From 13 crystals of two elements, a crystal with a linear thermal expansion coefficient at 300 K of 28.0 ×10⁻⁶/K, within 1.0 ×10⁻⁶/K, was sought. Each candidate was calculated individually with PBEsol in Quantum ESPRESSO. The table below gives the shear modulus for each candidate, as obtained in previous calculations.

| candidate | shear modulus (GPa) |
|---|---|
| WC (WC type) | 297 |
| CaO (rock salt) | 80 |
| GaPd (P2_13) | 58 |
| CsCl (rock salt) | 7 |
| SiC (P6_3mc) | 186 |
| Nb3Os (Pm-3n) | 96 |
| PtRu2 (CdI2 type) | 173 |
| Mo3Ge (Pm-3n) | 130 |
| CaLa3 (Cu3Au type) | 15 |
| AuPd (P4/mmm) | 52 |
| BaBr2 (Pnma) | 10 |
| LiAl (Fd-3m) | 36 |
| AgPt (P4/mmm) | 51 |

Among crystals of two elements, earlier results showed that the linear thermal expansion coefficient at 300 K was mostly smaller where the shear modulus was higher, and candidates were chosen accordingly.

1. For PtRu2, the first crystal calculated, the result was 6.9 ×10⁻⁶/K.
2. The next candidate, BaBr2, was chosen for its lower shear modulus of 10 GPa, because the previous value was too low. It gave 27.7 ×10⁻⁶/K.

With this result, the crystal that was looked for had been found.